To find a crystal among 8 crystals of space group P3m1 whose volume per atom equals 12.8 Å³ within 0.2 Å³, we calculated the volume per atom candidate by candidate using r2SCAN+rVV10 in VASP.

The mean atomic mass of each candidate is already known and is listed in the following table.

```
candidate  mean atomic mass (u)
HfWSe2S2                   97.4
HgGeSe                    117.4
InB3As2N2                  40.6
CdGeSe                     88.0
HgSiPN                     68.4
Ge5PbC2                    74.3
ZrHfS4                     66.3
ZnGeSe                     72.3
```

Earlier results for crystals of space group P3m1 show that those with a higher mean atomic mass mostly also have a larger volume per atom, and this trend guided the choice among the candidates.

1. For the first candidate, Ge5PbC2, we obtain a volume per atom of 20.2 Å³.
2. This is above the target, so we turned to a crystal with a lower mean atomic mass, namely InB3As2N2 (40.6 u), which gives 12.7 Å³.

This crystal is therefore the one sought, and the search ended after two runs.